MACE-MPA-0 calculations in MACE 0.3.16 locate the strain along [001] under uniaxial stress that gives TiNb3O8 (P2/m) a uniaxial stress of -0.85 GPa, within 0.20 GPa. The setup permits calculations at -1.5, -0.75, +0.75 and +1.5 % and at no other settings.

We start at +1.5 % and obtain 2.09 GPa.

The current result is too high, and more stretching needs more tensile stress. The search therefore tries -0.75 % next and obtains -0.90 GPa.

The result lies within the tolerance, which ends the search after two runs.

Interpolating between the runs, exactly -0.85 GPa would occur at about -0.712 %.